### Adjusting the pressure to obtain a target change in volume per atom for HfSi3Ge2C2 (P3m1)

We searched for the pressure that brought the change in volume per atom of HfSi3Ge2C2 (P3m1) to -2.95 %, within 0.30 %, using MACE-MPA-0 calculations performed with MACE. The grid of settings comprised 4, 8, 12 and 16 GPa only.

A first calculation was made at 16 GPa and gave -9.94 %. Since the result from the extreme setting used first was too low, all remaining candidates lay on one side of it. The run with 8 GPa followed and yielded -5.71 %.

A straight line through the last two runs reached the target at about 2.8 GPa. The nearest available setting was 4 GPa, which gave -3.05 %. The result met the target of -2.95 % within the tolerance, so no further runs were made.